**Screening of crystals of space group P4/mmm for a target formation energy**

It is to be found which of 11 crystals of space group P4/mmm reaches a formation energy of −2.5110 eV/atom to within 0.1000 eV/atom. For this, rev-vdW-DF2 calculations in VASP 6.6.1 are run on one candidate at a time.

Below, the candidates are listed together with their mean nearest-neighbour distance, known from earlier calculations.

| candidate | mean nearest-neighbour distance (Å) |
|---|---|
| Ge2SeS | 2.77 |
| Hg3SnS4 | 2.76 |
| MgO | 1.99 |
| TiTaPb2O6 | 2.15 |
| ZnCdO2 | 2.12 |
| LuAl2InO6 | 1.99 |
| Sc2GaCu | 2.85 |
| KGaO2 | 2.14 |
| Hg2Pt | 2.82 |
| Ni4Cu5Pt | 2.46 |
| ZnO | 2.01 |

Earlier results for crystals of space group P4/mmm show that those with a larger mean nearest-neighbour distance mostly have a higher formation energy. This trend is used to guide the choice of candidates.

A first calculation was made for Hg2Pt, giving −0.0148 eV/atom. Since the result was too high, MgO was chosen next for its smaller mean nearest-neighbour distance of 1.99 Å. A value of −2.4855 eV/atom was obtained. The result matches the target, −2.5110 eV/atom, and this crystal is accepted. The search is completed after two runs.